### Screening films that contain tin by band gap

Among 12 films that contain tin, the search looks for a band gap of 1.332 eV, within 0.100 eV. Each candidate receives its own calculation with PBEsol in VASP 6.6.1.

For each candidate, the mean nearest-neighbour distance is already known from earlier calculations:

```
candidate        crystal structure                     film  mean nearest-neighbour distance (Å)
BaAg2SnS4(010)                I222                   10.7 Å                               2.4939
MnCoSn2(110)               Heusler                    6.7 Å                               2.6760
SnPb2TeSe2(100)               Immm                    4.3 Å                               2.8327
Au3Sn8Bi4(001)                   –  10 Å, Bi at the surface                               2.8011
Li2AuSn(110)                 F-43m                    9.1 Å                               2.6828
Ag2Pd3Sn(010)                 C2/m                    6.2 Å                               2.7161
HfSn(11-20)                   R-3m                   11.2 Å                               2.9780
ZnSnO3(0001)                   R-3                    4.7 Å                               1.9292
SnSiO4(100)                    I-4                   10.5 Å                               1.6962
PbSnS2(110)                 P4/mmm                    8.7 Å                               2.8013
ZrNiSn(110)           half-Heusler                    6.4 Å                               2.5602
Ba2SnO4(001)                     –  13 Å, Ba at the surface                               2.2567
```

Among films that contain tin, a larger mean nearest-neighbour distance mostly goes with a smaller band gap, according to earlier results. The search uses this to choose candidates. The first result, for Li2AuSn(110), is 0.000 eV. Too low. A candidate with a smaller mean nearest-neighbour distance follows, namely Ba2SnO4(001) at 2.2567 Å, and yields 2.479 eV. A straight line through the last two results reaches the target at a mean nearest-neighbour distance near 2.4539 Å. Nearest among those left is BaAg2SnS4(010) (2.4939 Å), with a result of 1.166 eV. The search ends without a match. The results so far and the rule that guides the search place the wanted crystal at a mean nearest-neighbour distance between 2.2567 Å and 2.4939 Å, but no untried candidate falls in that range. The closest result belongs to BaAg2SnS4(010), at 1.166 eV.